I am looking for a crystal among 14 crystals of space group Fm-3m whose band gap is 6.0 eV, within 0.2 eV. Each candidate is calculated in turn with AM05 in Quantum ESPRESSO. The structures used here come from earlier relaxations with r2SCAN.

The following table gives the known mean atomic mass for every candidate.

\begin{tabular}{lr}
\hline
candidate & mean atomic mass (u) \\
\hline
Na3GaF6 & 25.27 \\
HfNbPb2O6 & 78.18 \\
Na3InF6 & 29.78 \\
Sr2HfFeO6 & 50.56 \\
Na3TlF6 & 38.73 \\
Na3ScF6 & 22.79 \\
Ca2ZrHfO6 & 44.59 \\
Sr2ZrFeO6 & 41.83 \\
Cs2SnPbCl6 & 80.44 \\
La2ScInO6 & 53.36 \\
ZrHfCd2O6 & 59.05 \\
La2ScTiO6 & 46.66 \\
Na3YF6 & 27.19 \\
Mg2ZrHfO6 & 41.43 \\
\hline
\end{tabular}

Earlier results for crystals of space group Fm-3m show that those with a higher mean atomic mass mostly have a smaller band gap. This guides the choice of the next candidate.

1. The calculation for HfNbPb2O6, the first candidate, gives 0.0 eV.
2. Since the value is too low, a lower mean atomic mass is needed. Na3TlF6 has 38.73 u and gives 3.5 eV.
3. The result is below the target. I turn to a crystal with a lower mean atomic mass, Na3ScF6 (22.79 u), which gives 5.9 eV.

With this, the crystal that meets the target of 6.0 eV is found, and the search ends.